Goal: a density of 9.43 g/cm³ for Bi4AsIO4 (C2/m), within 0.01 g/cm³, by choice of strain along [001] under uniaxial stress. The runs are done with PBEsol in the unnamed code. The calculations can be set up for the following settings and no others: -1.5, -0.75, 0, +0.75 and +1.5 %.

At 0 %, the first calculation yields 9.37 g/cm³. So far the result is too low. We know that stretching a crystal usually lowers its density. This points to -0.75 % as the next setting, which gives 9.40 g/cm³. The last two runs define a line that meets the target near -1.50 %. Running at -1.5 %, the nearest setting, gives 9.43 g/cm³. The target is reached at -1.5 %, with 9.43 g/cm³. This took three runs.

The following table summarizes every run in the order in which it was performed.

```
strain (%)	density (g/cm³)
0	9.37
-0.75	9.40
-1.5	9.43
```